### Volume per atom of Hf3Al4C6 (R-3m) against biaxial strain in the (0001) plane, aiming for a target value

We want the biaxial strain in the (0001) plane that brings the volume per atom of Hf3Al4C6 (R-3m) to 12.06 Å³, give or take 0.02 Å³. Calculations with PBEsol, run in the unnamed code, are used to find it. Runs can only be done at -0.75, 0, +0.75 and +1.5 %. Nothing in between is available.

We begin at +0.75 %, which gives 11.91 Å³.

Because stretching a crystal usually gives it more volume, and the current value is too low, +1.5 % is the setting to try next. It gives 12.05 Å³.

+1.5 % gives 12.05 Å³, close enough to 12.06 Å³. Search closed after two runs.